The search concerned ZnCN2 (I-42d): at which share of Zn replaced by Mg would its density be 2.9 g/cm³, within 0.1 g/cm³? It was carried out with PET-OMat-S in UPET. Only the settings 0, 25, 50, 75 and 100 % were open to calculation.

The value obtained in the first run, at 0 %, was 3.2 g/cm³. The first run used the extreme setting at one end of the available range, and its value was already too high. Only settings on one side of it could therefore bring the value down, and the next run used 25 %, which gave 2.9 g/cm³. With this value inside the tolerance, the search was complete after two runs.